The density of ZrTi3O8 (C2/m) as a function of pressure

Using LDA in VASP 6.6.1, we search for the pressure at which ZrTi3O8 (C2/m) has a density of 4.76 g/cm³, to within 0.01 g/cm³. Calculations are available only at 0, 3, 6 and 12 GPa.

A first run at 0 GPa returns 4.70 g/cm³. The value so far is too low. Since pressure raises the density, the next run used 3 GPa, which gave 4.76 g/cm³. This value falls within the tolerance, and no further runs are needed.